Finding the strain along the line at right angles to a shortest lattice vector under uniaxial stress at which BiSb5Se9 (single layer) reaches a target band gap

Calculations at the LAK level in VASP were used to locate the strain along the line at right angles to a shortest lattice vector under uniaxial stress at which BiSb5Se9 (single layer) attains a band gap of 0.853 eV, to within 0.010 eV. All calculations were carried out on structures that had been relaxed beforehand using PBEsol. Runs can be carried out only at 0, +0.8, +1.6 and +2.4 %, with no intermediate settings.

The first run, at 0 %, gives 1.044 eV.

With the first run placed at one end of the range of settings and its result too high, all remaining candidates lie on a single side. Among them, +1.6 % comes next, and it gives 0.923 eV.

According to a linear estimate from the last two runs, the target is reached at about +2.53 %. At +2.4 %, the closest available setting, we find 0.853 eV.

The result lies close enough to 0.853 eV to fall within the tolerance, and no further runs are needed.